The aim here is to find the strain along [001] under uniaxial stress that gives Ge3SnO8 (Cmmm) a minimum direct gap of 1.14 eV within 0.02 eV. All calculations were done with PBE in VASP. Only -4.5, -3, -1.5 and 0 % can be used as settings.

A first run at 0 % results in 0.84 eV. The value from the first run, taken at an end of the range, was too low. The settings left to try all lie on the same side of it. Of these, -3 % is next, with a result of 1.14 eV. The value is within the tolerance, so the search was complete after two runs.